Which of 12 crystals that contain tellurium has an effective hole mass of 0.21 mₑ, within 0.01 mₑ? The effective hole mass is calculated for one candidate at a time with GLLB-SC in GPAW 26.7.0. The crystal structures had previously been relaxed with PBEsol.

The table below lists the band gap for each candidate, taken from earlier calculations.

\begin{tabular}{lrr}
\hline
candidate & structure & band gap (eV) \\
\hline
Cd6Te3Se2S & P3m1 & 0.80 \\
Be2Cd4Te5Se & Pmm2 & 1.86 \\
Mg4Te3Se & Cm & 4.10 \\
Mg2Cd4Te5Se & Pmm2 & 2.14 \\
Pb3TeSeS & I4mm & 0.78 \\
ZnCd2HgTe4 & P-4m2 & 0.89 \\
Zn3Te2S & P3m1 & 1.01 \\
SrTe & rock salt & 3.33 \\
Ge2SnPbBi4Te10 & P1 & 0.44 \\
NaSbTe2 & R-3m & 1.40 \\
Al2Te3 & R3 & 1.75 \\
Zn3Te2S & I-4m2 & 1.94 \\
\hline
\end{tabular}

Among crystals that contain tellurium, a larger band gap has mostly gone with a larger effective hole mass in earlier results, and the choice is guided by this.

The first calculation, for Zn3Te2S (P3m1), yields 0.24 mₑ. The result exceeds the target. The next candidate is therefore Cd6Te3Se2S, whose band gap is smaller at 0.80 eV, and it yields 0.21 mₑ. The result falls within the tolerance of the target, so this is the crystal being sought.